The question here is simple: which biaxial strain in the (0001) plane gives Al2SbAs (R3m) a mean nearest-neighbour distance of 2.549 Å, to within 0.001 Å? We answer it step by step with PBE calculations in VASP. Each calculation has to use one of the settings listed here: -1.5, -0.75, 0, +0.75 and +1.5 %.

We begin at -0.75 %, which gives 2.535 Å.

At the moment the value is too low. It helps to recall that stretching a crystal usually moves its atoms apart. Following this, we choose 0 %, and the result is 2.542 Å.

The last two runs define a straight line, which crosses the target near +0.75 %. The closest setting on offer is +0.75 %. It gives 2.549 Å.

This is within the tolerance, so the search ends here.